Search among crystals of space group Cm for a specified volume per atom

Question: which of 13 crystals of space group Cm has a volume per atom of 9.759 Å³, within 0.800 Å³? The volume per atom is calculated for one candidate at a time with PBEsol in Quantum ESPRESSO 7.5.

Each candidate's mean atomic mass is available beforehand, as listed here.

```
candidate    mean atomic mass (u)
Hf5Se3S                       129
Sr3Ca4                         60
NbVO5                          32
AlInBAs3                       63
In3SbAsP                       95
YAl3N4                         28
Ti5Se3S                        56
Al3AsP2                        36
Li3AlGaInO6                    27
In4SbAsP2                      90
ZnPbS2                         84
Ta3Nb2N5                       80
Ti3VC2N2                       31
```

As earlier results for crystals of space group Cm show, a higher mean atomic mass usually means a larger volume per atom. Candidates are chosen with this in mind. Starting with NbVO5 gives a volume per atom of 12.976 Å³. The value is above target. A lower mean atomic mass should help, so Li3AlGaInO6 (mean atomic mass 27 u) was run next and gives 9.304 Å³. This is the crystal the search was looking for, so it ends here.